**The elastic constant C13 across crystals of space group P4/m and how to locate a target value**

The task is to find, among 11 crystals of space group P4/m, one whose elastic constant C13 is 109.2 GPa to within 6.0 GPa. Each candidate is calculated in turn with MACE-MPA-0 in MACE 0.3.16. The following table gives the mean nearest-neighbour distance for each candidate, as obtained in earlier calculations.

<table>
<tr><th>candidate</th><th>mean nearest-neighbour distance (Å)</th></tr>
<tr><td>ZrNbPb2O6</td><td>2.20</td></tr>
<tr><td>Fe5NiRh4</td><td>2.55</td></tr>
<tr><td>LaScB4C4</td><td>1.76</td></tr>
<tr><td>Fe5CuRh4</td><td>2.57</td></tr>
<tr><td>Sr2HfNbO6</td><td>2.19</td></tr>
<tr><td>CaMnB4C4</td><td>1.75</td></tr>
<tr><td>Sr2HfSnO6</td><td>2.19</td></tr>
<tr><td>HfCd2SnO6</td><td>2.13</td></tr>
<tr><td>Li2TaAsO6</td><td>1.98</td></tr>
<tr><td>CaHfB4C4</td><td>1.73</td></tr>
<tr><td>LaNdB4C4</td><td>1.78</td></tr>
</table>

Earlier results for crystals of space group P4/m suggest a trend: a larger mean nearest-neighbour distance usually comes with a higher elastic constant C13. The choice of candidates follows this trend. Our first calculation is for Fe5NiRh4, with a result of 178.5 GPa. To bring the result down, we pick a crystal with a smaller mean nearest-neighbour distance, namely HfCd2SnO6 at 2.13 Å. The calculation gives 113.4 GPa. This crystal meets the target of 109.2 GPa within the tolerance, so it is the one we were looking for. The search took two runs.